For CdTe (wurtzite), the thickness of a film with (11-20) faces is sought at which the band gap equals 2.2 eV within a tolerance of 0.1 eV. The band gap is calculated with PBE using GPAW. Calculations are available only at 4.7, 7, 9.4 and 11.7 Å.

Initially, a run is made at 9.4 Å. It returns 1.6 eV. This is below the target. As a single run does not show which direction to take, a second run is made at 4.7 Å. It gives 2.2 eV. This satisfies the tolerance. The search therefore ends, having required two runs in total.